HSEsol calculations in VASP, one candidate at a time, are used to find which of 11 films that contain tellurium has an electron affinity of 3.88 eV to within 0.05 eV. Geometry relaxation was done separately, with PBE. Known band gaps of the candidates, from earlier calculations:

```
candidate          crystal structure    film  band gap (eV)
In2TeS(100)                   Pmn2_1   8.5 Å          1.819
Ge2SnTeSe2(11-20)               P3m1   4.1 Å          1.533
RbCuTe(100)                   P4/nmm   9.4 Å          1.458
TlMo3Te3(0001)                P6_3/m   9.2 Å          0.476
Pb2TeSe(11-20)                  R-3m   4.5 Å          1.875
ZnCdTe2(11-20)                  P3m1   4.5 Å          3.170
Mg4Te3Se(010)                     Cm  11.3 Å          3.195
SnTe(001)                  rock salt   9.6 Å          0.613
LiGaTe2(110)                   I-42d   9.1 Å          2.552
Sb2Te2Se(010)                     Cm   8.4 Å          1.392
GeTe(11-20)                      R3m   6.3 Å          0.991
```

Earlier results for films that contain tellurium show that those with a larger band gap mostly have a smaller electron affinity. This guides the choice of the next candidate.

The first candidate is Sb2Te2Se(010). Its electron affinity comes out as 3.99 eV.

To bring the value down, Ge2SnTeSe2(11-20) is chosen for its larger band gap (1.533 eV). Result: 3.86 eV.

This crystal is the one that was looked for, and the search ends.